Which of these 12 crystals that contain scandium has an entropy at 298 K of 36 J/(K·mol of atoms), within 1 J/(K·mol of atoms)? To find out, I calculate the entropy at 298 K for one candidate at a time with PET-OMAD-S in UPET 0.3.1. The table below gives the known mean atomic mass of each candidate.

| candidate | mean atomic mass (u) |
|---|---|
| YScInN3 (P3m1) | 48 |
| Sc4BiSb3 (Pm-3m) | 94 |
| Sc3InC (Pm-3m) | 52 |
| ScAu2 (I4/mmm) | 146 |
| ScIr (CsCl type) | 119 |
| ScInAg2 (Heusler) | 94 |
| Sc4Bi3Sb (Pm-3m) | 116 |
| ScSb (rock salt) | 83 |
| Y3ScS4 (Pm-3m) | 55 |
| ScAl2N3 (I-4m2) | 23 |
| ScAg4 (I4/m) | 95 |
| ScAlAg2 (Heusler) | 72 |

Among crystals that contain scandium, a higher mean atomic mass has mostly gone with a higher entropy at 298 K in earlier results. That helped decide which candidate to try.

The first candidate was YScInN3, with an entropy at 298 K of 21 J/(K·mol of atoms).

The result lies below the target. The next candidate was Sc4Bi3Sb, with a higher mean atomic mass of 116 u, and it gave 39 J/(K·mol of atoms).

A straight line through the last two results puts the target at a mean atomic mass of about 105 u. Of the candidates left, ScAg4 comes nearest, at 95 u, and it gave 38 J/(K·mol of atoms).

Drawing a straight line through the last two results, the target should lie near a mean atomic mass of 53 u. The closest remaining candidate is Sc3InC (52 u), which gave 27 J/(K·mol of atoms).

A linear estimate from the last two results points to a mean atomic mass of about 87 u. I took ScSb, the nearest of those left with 83 u, and got 36 J/(K·mol of atoms).

That matches the target of 36 J/(K·mol of atoms) within the tolerance, so this is the crystal I was looking for. It took five runs to find it.